Problem: find the biaxial strain in the (001) plane for which the density of Co3Ni2Rh (Amm2) equals 9.70 g/cm³ within a tolerance of 0.03 g/cm³. Calculations use PBEsol in VASP 6.6.1. Consider only -2.4, -1.2, 0, +1.2 and +2.4 %, since runs at any other setting are not possible here.

A first calculation at 0 % gives 9.96 g/cm³.

With the value too high, the next setting is chosen on the side indicated by the fact that stretching a crystal usually lowers its density. This is +1.2 %, and the result is 9.82 g/cm³.

The line through the two most recent results meets the target at roughly +2.2 %. Rounded to an available setting, this is +2.4 %, giving 9.69 g/cm³.

This meets the target of 9.70 g/cm³ within the tolerance. The search ends after three runs.

The following table lists each run in turn, from first to last.

```json
[
  {"strain (%)": 0, "density (g/cm³)": 9.96},
  {"strain (%)": 1.2, "density (g/cm³)": 9.82},
  {"strain (%)": 2.4, "density (g/cm³)": 9.69}
]
```